**Density of LaS (rock salt) as a function of biaxial strain in the (001) plane**

The biaxial strain in the (001) plane giving LaS (rock salt) a density of 5.915 g/cm³ (within 0.020 g/cm³) is sought. Each run uses PBEsol in the unnamed plane-wave code. Runs are available only at -2, -1, 0, +1 and +2 %.

First run at +1 % gives 5.700 g/cm³. −1 % was chosen next because stretching a crystal usually lowers its density and the value so far is too low. It gives 5.909 g/cm³. This is within the tolerance around the target of 5.915 g/cm³, so the search ends here after two runs.